Runs at different values of the pressure were performed with SevenNet-0 in SevenNet 0.13.0 in order to bring the maximum zone-centre phonon frequency without LO shift of Al4SbAs3 (R3m) to 391 cm⁻¹, within 3 cm⁻¹. The settings accessible to the calculations are restricted to 0, 2, 4 and 8 GPa.

At 0 GPa, a value of 328 cm⁻¹ is obtained. A value that was too low was obtained at the extreme setting used first, so that only one side of the range was left to be searched. The calculation with 2 GPa gave 346 cm⁻¹. A straight line through the last two results reaches the target at about 7.0 GPa. The nearest available setting, 8 GPa, gives 390 cm⁻¹. This result meets the target within the tolerance. The search was accordingly concluded, three runs having been made in all.